### Finding the right biaxial strain in the (0001) plane for a chosen volume per atom in BP (wurtzite)

At which biaxial strain in the (0001) plane does the volume per atom of BP (wurtzite) reach 11.514 Å³, within 0.040 Å³? Calculations with PBE in VASP can answer this. Runs were possible at a fixed set of settings only. These were -2, -1, 0, +1 and +2 %.

The first run is at +1 %. It gives 11.969 Å³. The current value is too high. Here the physics helps, since stretching a crystal usually gives it more volume. The next setting is therefore 0 %. It gives 11.744 Å³. A linear estimate puts the target at roughly -1.0 %. We try -1 %, the nearest setting, and get 11.523 Å³. This is close enough. At -1 %, the value is 11.523 Å³. The search took three runs.